# Tuning the band gap of WS2 (P6_3/mmc) by pressure

We search for the pressure that brings the band gap of WS2 (P6_3/mmc) to 0.92 eV ± 0.02 eV, using r2SCAN+D3(BJ) in VASP 6.6.1. Calculations are available only at 0, 2, 4 and 6 GPa.

A first calculation at 4 GPa returns 0.88 eV. The value is too low, but a single point gives no direction. At 0 GPa the result is 1.12 eV. Between 0 GPa and 4 GPa the value crosses the target, so 2 GPa is chosen next. It gives 0.98 eV. No setting meets the target. Adjacent settings 2 GPa and 4 GPa give results on either side of 0.92 eV, neither within the tolerance. With 0.88 eV, 4 GPa is the closer of the two. A linear estimate between them places the target at about 3.2 GPa.